Matching a wanted electron affinity within a set of single layers that contain iodine

The aim is to find, among 10 single layers that contain iodine, a crystal whose electron affinity is 3.397 eV to within 0.100 eV. Candidates are calculated one after another using HSE06@PBE in GPAW. The structures used here are those obtained from an earlier relaxation with PBE+D3(BJ). Previous calculations give the following band gaps for the candidates.

```json
[
  {"candidate": "LaYI2O2", "band gap (eV)": 4.78},
  {"candidate": "LaIO", "band gap (eV)": 5.34},
  {"candidate": "LiIO4", "band gap (eV)": 4.67},
  {"candidate": "MgPb3I8", "band gap (eV)": 3.34},
  {"candidate": "LiAuI4", "band gap (eV)": 1.53},
  {"candidate": "Cd2AsI", "band gap (eV)": 1.00},
  {"candidate": "MgZnI4", "band gap (eV)": 2.94},
  {"candidate": "NbIBrO", "band gap (eV)": 1.64},
  {"candidate": "MgHgI4", "band gap (eV)": 2.93},
  {"candidate": "SnPbI4", "band gap (eV)": 2.82}
]
```

Previous calculations on single layers that contain iodine show that a smaller electron affinity is mostly found together with a larger band gap. The next candidate is chosen with this in mind.

For the first candidate, LaYI2O2, the electron affinity comes out as 2.151 eV.

Since the value falls short of the target, the next candidate has a smaller band gap. This is MgZnI4 (2.94 eV), which yields 3.822 eV.

From the last two results, a straight line indicates a band gap of roughly 3.41 eV. MgPb3I8, whose band gap of 3.34 eV is nearest among those left, gives 3.282 eV.

The search ends without a match. Based on the results so far and the rule guiding the search, the wanted crystal should have a band gap between 2.94 eV and 3.34 eV, yet none of the untried candidates falls in that range. The closest result was that of MgPb3I8, at 3.282 eV.